Question: at which biaxial strain in the (001) plane does the minimum direct gap of Ge8Se7S (Pm) reach 1.29 eV, within 0.03 eV? We answer it with calculations using HSE06@PBE in GPAW. The geometries come from an earlier relaxation with rev-vdW-DF2, not from the method used for the values. The available settings are -2.4, -1.2, 0, +1.2 and +2.4 %. There are no runs at any other setting.

The first run is at 0 % and gives 1.50 eV. That is too high, and one run does not tell us which way to go. So a second run at +2.4 %: it gives 1.59 eV.

That step went the wrong way, so next is -1.2 %, on the other side. It gives 1.29 eV. Inside the tolerance. The search finishes after three runs.

Here are all the runs from above, in the order they were done.

| strain (%) | minimum direct gap (eV) |
|---|---|
| 0 | 1.50 |
| 2.4 | 1.59 |
| -1.2 | 1.29 |